The Young's modulus of BN (zinc blende) should come to 901.80 GPa, within 1.00 GPa. I searched for the pressure that does this, using PBEsol in Quantum ESPRESSO. The calculations can only be done at 0, 2, 4 and 6 GPa, so those are the values to pick from.

The starting point was 0 GPa, which gave 872.01 GPa. My first run was at an end of the range. The value came out too low. That leaves settings on one side only, so I moved to 2 GPa. It gives 882.16 GPa. A linear estimate from the last two runs puts the target near 5.9 GPa. I used 6 GPa, the closest setting available. The result was 901.88 GPa. This lies within the tolerance of the target. The search took three runs.